The strain along [001] under uniaxial stress at which Li2HfWO6 (C2) reaches the wanted effective electron mass

In this part we want to find the strain along [001] under uniaxial stress at which the effective electron mass of Li2HfWO6 (C2) reaches 3.30 mₑ, within 0.09 mₑ. To answer this we ran calculations with PBE in Quantum ESPRESSO. Our choice was restricted to the settings we could actually run, which were -1.6, 0, +0.8 and +1.6 %.

We started at 0 % and got 3.07 mₑ. This is too low, and one run cannot tell us which way to go, so we tried +1.6 % next. It gives 4.38 mₑ.

The runs at 0 % and +1.6 % enclose the target. At +0.8 %, between them, the result is 3.54 mₑ. Neither 0 % nor +0.8 % gets within the tolerance of the target, even though 3.30 mₑ lies between their results and no setting lies between them. The best we have is 0 % at 3.07 mₑ. Interpolating linearly gives an estimate of about +0.39 %.